This section searches 15 crystals of space group Cmcm that contain carbon for one whose mean nearest-neighbour distance is 1.7750 Å, within 0.0500 Å. Each candidate is calculated separately with PBEsol in VASP.

The mean atomic mass of each candidate is already known and is listed below.

\begin{tabular}{lr}
\hline
candidate & mean atomic mass (u) \\
\hline
LaRe2SiC & 110.29 \\
Ta2NbC3 & 81.81 \\
ScZrBC2 & 34.20 \\
TiTa2C3 & 74.30 \\
Si3C & 24.07 \\
NiC & 35.35 \\
Sr2AuC & 96.06 \\
Ca2AuC & 72.28 \\
Re3C & 142.66 \\
NbC & 52.46 \\
GdCN2F & 43.25 \\
Ta2AlC3 & 70.82 \\
FeCN2 & 23.97 \\
NiCN2 & 24.68 \\
LaCN2F & 39.59 \\
\hline
\end{tabular}

The choice was guided by a trend found in earlier results for crystals of space group Cmcm that contain carbon: where the mean atomic mass is higher, the mean nearest-neighbour distance is mostly larger as well.

1. Re3C is calculated first and gives 2.1491 Å.
2. Since the result is too high, LaRe2SiC is chosen next for its lower mean atomic mass of 110.29 u. Its calculated value is 2.2317 Å.
3. The result for LaRe2SiC moved away from the target, contrary to the rule of thumb, so the mean atomic mass does not alone determine the outcome. The search continues. To lower the result, a candidate with a lower mean atomic mass is selected: Ta2AlC3 (70.82 u), giving 2.1615 Å.
4. The result lies above the target, so ScZrBC2, whose mean atomic mass is lower at 34.20 u, is calculated next. It yields 1.7926 Å.

This crystal is therefore the one sought.